### Finding the pressure that gives CdSe (wurtzite) a target lattice parameter a

The aim is to find the pressure that brings the lattice parameter a of CdSe (wurtzite) to 4.27 Å, within 0.01 Å. Each run is a PET-MAD-S 1.6+D3(BJ) calculation in UPET 0.3.1. For reference, the available settings are 0, 0.5, 1 and 1.5 GPa, and no others.

At 0 GPa, the first calculation yields 4.31 Å. It is known that pressure usually shortens the lattice parameters. With the current value too high, the next setting to try is 0.5 GPa, which yields 4.30 Å. The target is still ahead in the same direction. A run at 1 GPa gives 4.29 Å. The last step went the right way but not far enough, so the next run is at 1.5 GPa, further on. It gives 4.27 Å. With 4.27 Å at 1.5 GPa, the target is met.